Target static permittivity for TiO2 (I4_1/amd): search over biaxial strain in the (001) plane

The biaxial strain in the (001) plane is sought at which TiO2 (I4_1/amd) has a static permittivity of 78, to within 2. The static permittivity is calculated with r2SCAN+D3(BJ) using the unnamed plane-wave code. Runs can be performed at -2, -1, 0, +1 and +2 %, and at no other setting.

Starting at -2 %, the calculation returns 34. The first run used the extreme setting at one end of the available range, and its value was already too low. Only settings on one side of it could therefore raise the value, and the next run used -1 %, which gave 38. Moving further in the same direction, the next run at +1 % gives 55, since the last step was not sufficient. The direction was correct but the step too small. Continuing to +2 % gives 77. The deviation from the target is within the tolerance. The search therefore ends.